# Finding the pressure that gives Al2O3 (R-3c) a chosen mean nearest-neighbour distance

The task is to find the pressure at which Al2O3 (R-3c) has a mean nearest-neighbour distance of 1.8125 Å. A result within 0.0006 Å counts. We use rigid-ion Morse in LAMMPS. The answer must come from the settings we can actually run. Those are 0, 2, 4 and 6 GPa, and only those.

Run one, at 4 GPa, gives 1.8086 Å. We are too low at the moment. Recall that pressure usually brings the atoms closer together. This points us to 0 GPa, which gives 1.8163 Å. From a straight line through the last two results, we expect the target near 2.0 GPa. The nearest setting on offer is 2 GPa. There we get 1.8124 Å. The result lies within the tolerance. The search is over after three runs.